Which of these 12 crystals that contain silicon reaches a density of 4.2 g/cm³, to within 0.3 g/cm³? To find out, we run PBE calculations in VASP, one crystal after another.

To guide the choice, here is the known mean atomic mass of each candidate.

| candidate | structure | mean atomic mass (u) |
|---|---|---|
| Pt6SiSn2 | P-6 | 159.55 |
| SiGe | Pm | 50.36 |
| CoIr2Si6 | Immm | 67.99 |
| YbNi2SiGe | I4mm | 78.23 |
| Pt2IrMo3Si3 | P3m1 | 106.05 |
| Si3Ge3N8 | Pm | 29.59 |
| Hf3Rh3Si2Ge | P-6 | 108.11 |
| LaRuSi3 | I4mm | 64.85 |
| NiAgPt2Si4 | Pm | 83.63 |
| CoNi2RuSi8 | P2/m | 41.84 |
| Si4GeSnAs8 | Pm | 64.50 |
| Ni2Pt2SiGe | P-6m2 | 101.38 |

For crystals that contain silicon, earlier calculations suggest that mean atomic mass and density tend to rise together. The choice of the next candidate follows this trend.

To begin, we calculate Ni2Pt2SiGe and obtain 12.6 g/cm³. We need to come down, so we try CoNi2RuSi8, whose mean atomic mass of 41.84 u is lower. The calculation gives 5.1 g/cm³. The last two results, joined by a straight line, point to a mean atomic mass near 34.70 u. Running Si3Ge3N8, whose mean atomic mass of 29.59 u is the nearest among those left, gives 4.2 g/cm³. Since the value is within the tolerance, this is the crystal the search was meant to find.